**A search over biaxial strain in the (110) plane for a target minimum direct gap of GaN (rock salt)**

We want to find the biaxial strain in the (110) plane at which the minimum direct gap of GaN (rock salt) reaches 3.018 eV, within 0.020 eV. To answer this, we run calculations with PBEsol in FLEUR MaX-R8.1. The crystal structures come from an earlier relaxation with HSE06. We can only run the calculations at -1.5, -0.75, 0, +0.75 and +1.5 %.

We begin with a run at 0 %, which gives 2.911 eV. The result falls short of the target. To find the direction, we need a second run, and at -1.5 % it gives 3.016 eV. This lies within the tolerance of the target, so the search ends after two runs.